**A crystal with a chosen electron affinity among films with (110) faces**

The task is to find, among 13 films with (110) faces, a crystal whose electron affinity is 2.156 eV within 0.100 eV. Calculations with PBE in GPAW 26.7.0 treat one candidate after another. For each candidate, the mean nearest-neighbour distance is already known from previous calculations:

| candidate | crystal structure | film | mean nearest-neighbour distance (Å) |
|---|---|---|---|
| MgCdO2(110) | P4/mmm | 6.9 Å | 2.19 |
| Al3PN2(110) | Cmc2_1 | 15.1 Å | 1.97 |
| Na2LiGaAs2(110) | Cmce | 13.9 Å | 2.69 |
| GaAs(110) | zinc blende | 14.2 Å | 2.48 |
| BP(110) | zinc blende | 9.5 Å | 1.93 |
| LiI(110) | rock salt | 8.5 Å | 2.75 |
| TlAs(110) | zinc blende | 11.2 Å | 2.73 |
| KCl(110) | rock salt | 11.3 Å | 3.11 |
| BN(110) | zinc blende | 7.7 Å | 1.52 |
| RbKIBr(110) | P4/mmm | 14.1 Å | 3.50 |
| YPbPSe(110) | P4/mmm | 8.9 Å | 2.85 |
| LiGaTe2(110) | I-42d | 4.5 Å | 2.58 |
| InN(110) | zinc blende | 5.4 Å | 2.11 |

Earlier results for films with (110) faces show that those with a larger mean nearest-neighbour distance mostly have a smaller electron affinity. This guides the choice among the candidates. First comes KCl(110), whose electron affinity is 1.476 eV. To raise the result, we choose LiI(110), whose mean nearest-neighbour distance of 2.75 Å is smaller. The calculation gives 2.197 eV. Its value matches the target of 2.156 eV within the tolerance, so this is the crystal the search looked for.